For LaTaO4 (Cmc2_1), the band gap should reach 2.97 eV, within 0.02 eV. The biaxial strain in the (001) plane needed is found with PBEsol in VASP 6.6.1. The choice is limited to 0, +1.2, +2.4 and +3.6 %, since runs are possible only there.

The first result, at 0 %, is 3.31 eV.

At the first setting, which lies at one end of those available, the value is too high. It follows that the next candidate is +1.2 %. This run gives 3.17 eV.

Through the last two results, a straight line meets the target at about +2.9 %, so the next run is at +2.4 %. It gives 3.06 eV.

The last two runs, joined by a straight line, point to about +3.4 %. At +3.6 %, the nearest available setting, the value is 2.98 eV.

At +3.6 %, with 2.98 eV, the target of 2.97 eV is met after four runs.